Search among films with (001) faces that contain oxygen for a target ionisation energy

The question was which of 9 films with (001) faces that contain oxygen has an ionisation energy of 6.96 eV, within 0.10 eV. We calculated the ionisation energy for one candidate at a time with r2SCAN in GPAW.

The band gap of each candidate was already known from earlier calculations and is listed below.

| candidate | crystal structure | film | band gap (eV) |
|---|---|---|---|
| Ba2PdO3(001) | Immm | 19.8 Å | 0.303 |
| CaSO4(001) | Cmcm | 10.5 Å | 6.332 |
| Al4GeO8(001) | C2/m | 22.8 Å | 2.825 |
| CdO(001) | rock salt | 7.1 Å | 0.267 |
| MgTiO3(001) | C2/m | 19.1 Å | 3.314 |
| BaWO4(001) | I4_1/a | 12.5 Å | 4.997 |
| HfTiO4(001) | C2/m | 6.5 Å | 3.749 |
| YCrO3(001) | Pnma | 10.4 Å | 1.363 |
| ScNbO4(001) | P2/c | 5.1 Å | 3.253 |

The choice followed earlier results for films with (001) faces that contain oxygen, in which a larger band gap was mostly accompanied by a higher ionisation energy.

The first candidate was CaSO4(001), and its ionisation energy came out as 7.44 eV.

Too high. The next candidate, BaWO4(001), had a smaller band gap of 4.997 eV and came out at 7.19 eV.

The last two results, on a straight line, pointed to a band gap of about 3.769 eV. Among those left, HfTiO4(001) (3.749 eV) was nearest. Its result was 6.97 eV.

It was within the tolerance, so this crystal was the one sought and the search stopped.